**The minimum direct gap of KIO3 (R3m) as a function of the biaxial strain in the (10-10) plane**

The question here is which biaxial strain in the (10-10) plane brings the minimum direct gap of KIO3 (R3m) to 2.21 eV within 0.01 eV, and we address it with rev-vdW-DF2 in VASP 6.6.1. Runs were possible at -0.8, 0, +0.8 and +1.6 % and at no other settings, which limits the question to these points.

Starting at 0 %, the calculation returns 2.17 eV. The value is too low. Because one run cannot indicate the direction, a second one at -0.8 % is needed, and it gives 2.13 eV. From the last two runs, a linear estimate puts the target at roughly +0.80 %. At +0.8 %, the closest setting available, the result is 2.20 eV. This lies within the tolerance, so the search ends here.